Our goal is a formation energy of -0.44 eV/atom, within 0.10 eV/atom, among 8 crystals of space group Cmmm that contain silicon. We compute the formation energy of one candidate after another with LAK in VASP 6.6.1.

Below we list the mean atomic mass of the candidates, known beforehand.

```json
[
  {"candidate": "ZrSiO4", "mean atomic mass (u)": 31},
  {"candidate": "NbSi", "mean atomic mass (u)": 60},
  {"candidate": "TiVSi2", "mean atomic mass (u)": 39},
  {"candidate": "ZrSi", "mean atomic mass (u)": 60},
  {"candidate": "W2SiGe", "mean atomic mass (u)": 117},
  {"candidate": "HfTiSi2", "mean atomic mass (u)": 71},
  {"candidate": "HfSiO4", "mean atomic mass (u)": 45},
  {"candidate": "TiTaSi2", "mean atomic mass (u)": 71}
]
```

Among crystals of space group Cmmm that contain silicon, a higher mean atomic mass mostly goes with a higher formation energy, according to earlier results. This guides our next pick.

Our first choice, HfSiO4, yields -3.20 eV/atom. The value is too low. Next comes W2SiGe, whose mean atomic mass of 117 u is higher, and it gives 0.50 eV/atom. We need a lower value, so we choose HfTiSi2, with a lower mean atomic mass of 71 u. Its result is -0.35 eV/atom. With this crystal the search is complete after three runs, since it is the one we are looking for.